# Locating a wanted density among crystals of three elements

Which of 12 crystals of three elements has a density of 2.908 g/cm³, within 0.300 g/cm³? The density is calculated with PBEsol in VASP, one candidate at a time.

Each candidate's mean atomic mass is known beforehand and is shown in the following table.

| candidate | structure | mean atomic mass (u) |
|---|---|---|
| Zr2Hf2N3 | R3m | 83.06 |
| Mg6Se5S | P3m1 | 47.73 |
| ZnTlPt2 | P4/mmm | 164.98 |
| VSO | Pmn2_1 | 33.00 |
| LaCuS2 | P2_1/c | 66.64 |
| MgGaCu2 | I-4m2 | 55.28 |
| FeNi3B4 | Pm | 34.40 |
| Hf3TiSe8 | Cmmm | 101.26 |
| HfRhSn | P-62m | 133.37 |
| B6SbP5 | P31m | 28.46 |
| Ta2NiO6 | Cmmm | 57.40 |
| InTlN2 | P3m1 | 86.80 |

Since earlier results for crystals of three elements show a higher mean atomic mass mostly going with a higher density, the mean atomic mass is used to guide the choice. The search starts with Hf3TiSe8, which gives a density of 7.747 g/cm³. With the value too high, a candidate with a lower mean atomic mass follows. Mg6Se5S, whose mean atomic mass is 47.73 u, gives 3.107 g/cm³. The search ends here, as this crystal is the one that was looked for.